The search covers 13 crystals of space group Pmm2, looking for a formation energy of -0.847 eV/atom with a tolerance of 0.100 eV/atom. Each candidate is calculated separately with PBE in VASP. Each candidate comes with a known mean atomic mass, listed here.

```
candidate	mean atomic mass (u)
Al2In2SbAs2N	71
Ta3VSe10	99
NbGe2Sn	89
Y2AlBN4	34
ZnPbSbP	106
InNi2Sn	88
Fe3CoNi5Pt3	92
ScTaPb2O6	74
CuAuPtRu	139
CaMgAsI	67
CoNiCuIr	93
BaSrTiSnO6	49
Zn6Co2Ir9B5	104
```

Earlier results show a trend among crystals of space group Pmm2: the mean atomic mass and the formation energy mostly rise together, so a higher mean atomic mass points to a higher formation energy. The candidates are chosen accordingly.

Fe3CoNi5Pt3 comes first and gives -0.148 eV/atom.

A value that is too high calls for a lower mean atomic mass, so Al2In2SbAs2N, whose mean atomic mass is 71 u, is calculated next, giving -0.136 eV/atom.

Against the rule of thumb, the value for Al2In2SbAs2N is further from the target than before. The mean atomic mass is therefore not all that counts, and further candidates follow. The next candidate, CaMgAsI, has a lower mean atomic mass of 67 u, chosen because the last result was too high. Its result is -0.916 eV/atom.

With this result the crystal sought is found, and no further candidates are examined.